Which share of Au replaced by Co gives Au (fcc) a Young's modulus of 146.2 GPa, within 4.0 GPa? To find out, we calculate the Young's modulus with EAM in LAMMPS at several settings. Only the settings 0, 50, 75 and 100 % are open to calculation, and no values in between can be tried.

Starting at 0 %, we find 78.3 GPa.

An extreme setting was used first, and it produced a value below what we want. The search can only go one way from there. The next run, with 50 %, gives 133.9 GPa.

We moved in the right direction, but too little. The next run, further on at 75 %, gives 144.7 GPa.

This meets the tolerance, and no further runs are needed.